Finding the strain along [111] under uniaxial stress that gives Al12Mo (Im-3) a chosen volume per atom

In this search, the setting that changes is the strain along [111] under uniaxial stress, and the goal is a volume per atom of 16.32 Å³ for Al12Mo (Im-3), within 0.01 Å³. All runs use PBEsol in VASP. The calculations can only be carried out at a fixed set of settings, namely -3, -2, -1 and 0 %.

A first calculation at 0 % yields 16.46 Å³. With the current result too high, physics offers a clear hint: stretching a crystal usually gives it more volume. Following that hint, the search moves to -2 %, which gives 16.31 Å³.

That result lies within the tolerance, and the search ends here, after two runs. Interpolated between the runs, the point of exactly 16.32 Å³ lies near -1.87 %.